Calculations with PBE+D3(BJ) in Quantum ESPRESSO 7.5 determine at which pressure the band gap of BiClO (P4/nmm) reaches 2.77 eV within 0.01 eV. Runs exist for 0, 2, 4 and 6 GPa and for no other setting.

We start at 0 GPa, which gives 2.66 eV. With the first run at an end of the range and its value too low, the remaining candidates all lie on one side. 4 GPa comes next and yields 2.77 eV. The target of 2.77 eV is thus met within tolerance, after two runs.